## Screening of crystals of space group Cm that contain carbon for a target shear modulus

Among 10 crystals of space group Cm that contain carbon, a crystal with a shear modulus of 146 GPa, within 3 GPa, was sought. The shear modulus was calculated for one candidate at a time with PET-OMat-S in UPET 0.3.1.

Earlier calculations give the following values of the formation energy for the candidates.

```
candidate     formation energy (eV/atom)
Si6GeSnC4                          0.247
Nb3AlC2N2                         -0.457
Si4Ge4SnPbC2                       0.416
ZrTi6C2N5                         -1.529
Zr2Hf2CN3                         -1.640
Nb3CrC2N2                         -0.502
TaNb5C5                           -0.607
Si3SnC2                            0.550
TaNb5C2N4                         -0.809
TaMo2CN2                          -0.591
```

The choice of candidates relied on earlier results for crystals of space group Cm that contain carbon, in which the shear modulus is mostly lower where the formation energy is higher.

The search starts with Si4Ge4SnPbC2, which gives 39 GPa. This is below the target, so a crystal with a lower formation energy was chosen next: TaNb5C2N4, whose formation energy is -0.809 eV/atom. It gives 153 GPa. From a straight line through the previous two results, the target corresponds to a formation energy of about -0.734 eV/atom. TaNb5C5, at -0.607 eV/atom, is nearest among those left. Its result is 146 GPa. This crystal is the one sought, and the search ends after three runs.